Among 11 crystals that contain nitrogen, we seek one whose longitudinal speed of sound equals 6.193 km/s within 0.100 km/s, evaluating the candidates one after another with PET-MAD-S 1.6 in UPET.

Each candidate's mean atomic mass, already known, appears in the table below.

```json
[
  {"candidate": "Sc5AlN6 (C2/m)", "mean atomic mass (u)": 27.98},
  {"candidate": "InAlN2 (P-4m2)", "mean atomic mass (u)": 42.45},
  {"candidate": "HfTaNbN3 (I4mm)", "mean atomic mass (u)": 82.39},
  {"candidate": "Ta2Mo2CN (P2/m)", "mean atomic mass (u)": 96.64},
  {"candidate": "Al5GaIn2As5N3 (Pm)", "mean atomic mass (u)": 53.18},
  {"candidate": "TaNbN (P4/nmm)", "mean atomic mass (u)": 95.95},
  {"candidate": "Zr8SiCN6 (C2/m)", "mean atomic mass (u)": 53.37},
  {"candidate": "ZrHfNbN3 (I4mm)", "mean atomic mass (u)": 67.44},
  {"candidate": "Nb2W2CN (P4mm)", "mean atomic mass (u)": 96.58},
  {"candidate": "ZrHfTi2N4 (Cm)", "mean atomic mass (u)": 52.68},
  {"candidate": "AlGa2N3 (Immm)", "mean atomic mass (u)": 34.74}
]
```

The choice of candidates was guided by earlier results for crystals that contain nitrogen, in which a higher mean atomic mass mostly came with a lower longitudinal speed of sound.

The search starts with AlGa2N3, for which the longitudinal speed of sound is 8.710 km/s. This is too high, so a crystal with a higher mean atomic mass comes next: HfTaNbN3, whose mean atomic mass is 82.39 u. It gives 5.792 km/s. The result is below the target, so ZrHfNbN3, with a lower mean atomic mass of 67.44 u, is calculated next and gives 6.260 km/s. The search thus ends with this crystal as the one that was sought.